Which biaxial strain in the (001) plane gives the target band gap in AlGa2SbAs2 (Cm)

Runs in VASP 6.6.1 with SCAN are used to find the biaxial strain in the (001) plane at which the band gap of AlGa2SbAs2 (Cm) comes to 0.80 eV, to within 0.01 eV. Geometries come from an earlier relaxation with r2SCAN. The available settings are -2, -1, 0, +1 and +2 %, and no others.

At 0 %, the first calculation gives 0.74 eV. That is too low, and one run does not show which way to go. A second run at +1 % gives 0.70 eV. This went the wrong way, so -1 % is tried instead. It gives 0.78 eV. Closer, but not there yet. Going on to -2 % gives 0.81 eV. The result is within the tolerance. The search is complete after four runs. By interpolation, the setting for exactly 0.80 eV is about -1.67 %.